# Reaching a target volume per atom in BaSrZrHfO6 (P2/m) by varying the pressure

Goal: a volume per atom of 14.21 Å³ for BaSrZrHfO6 (P2/m), within 0.04 Å³, by choosing the pressure. Method: PBE, run in the unnamed code. Runs are available only at 0, 2, 4, 6 and 8 GPa.

The starting point is 0 GPa. There the value is 14.61 Å³.

At this point the value is too high. A known fact helps here: pressure lowers the volume per atom. It points the search toward 4 GPa. The value for 4 GPa is 14.24 Å³.

The target was 14.21 Å³. This result lies within the tolerance, so we stop after two runs.